For ZrTaC2 (R-3m), the aim is a shortest interatomic distance of 2.220 Å within 0.001 Å, reached by varying the pressure. The runs use PBEsol in the unnamed plane-wave code. Calculations are available only at the settings -2, -1, 0, 0.3, 0.7, 1.5, 3, 5, 7.5 and 10 GPa.

The opening run is made at 0 GPa and gives 2.232 Å. Physical reasoning fixes the next step. The present value is too high, and pressure usually brings the atoms closer together, so the search continues with 0.3 GPa, giving 2.231 Å.

A straight line through the last two runs reaches the target at about 3.60 GPa. The nearest available setting is 3 GPa, which gives 2.225 Å. By a linear estimate through the last two points, the target lies at about 5.25 GPa. The next run therefore uses 5 GPa and gives 2.220 Å. This is within the tolerance, and the search ends after four runs.